# CdCu2Sn (P-6m2): reaching a target mean nearest-neighbour distance by varying the biaxial strain in the (11-20) plane

For CdCu2Sn (P-6m2), the task is to find the biaxial strain in the (11-20) plane at which the mean nearest-neighbour distance comes to 2.626 Å, give or take 0.002 Å. The runs were done with PBE in GPAW. Keep in mind that we can only run the calculations at -1.2, 0, +1.2 and +2.4 %, so the answer has to be one of those settings.

A first run at 0 % gives 2.612 Å. The current result is too low, and stretching a crystal usually moves its atoms apart. Putting those two together, the next setting to try was +2.4 %. It gave 2.639 Å.

From the last two runs, a linear estimate gives about +1.2 %. Taking the nearest available setting, +1.2 %, the result is 2.626 Å. That is close enough to 2.626 Å, so no further runs were needed.